Finding the pressure that gives AlB3As2N2 (Pmm2) a chosen density

For AlB3As2N2 (Pmm2), the task is to find the pressure at which the density equals 3.61 g/cm³ to within 0.02 g/cm³. The runs below are rev-vdW-DF2 calculations done in VASP 6.6.1. The set of allowed settings is limited to 0, 2, 4 and 6 GPa.

The first run, at 6 GPa, gives 4.00 g/cm³. To correct a value that is too high, we use the fact that pressure raises the density. This leads to 2 GPa, and the run gives 3.77 g/cm³. From the last two runs, a linear estimate gives about -0.8 GPa. The run at 0 GPa, the nearest setting available, yields 3.61 g/cm³. This meets the tolerance, and the search finishes.